The aim here is to find the pressure at which ZrO2 (fluorite) has a minimum direct gap of 3.827 eV, give or take 0.008 eV, using calculations with PBEsol in VASP. Only certain settings are open to the calculations here, namely 0, 3, 6, 9 and 12 GPa.

The first run, at 0 GPa, gives 3.752 eV. The search began at an extreme setting, and the result came out too low. That leaves settings on one side only. Trying 6 GPa next gives 3.830 eV. Close enough to the target of 3.827 eV, that result ends the search.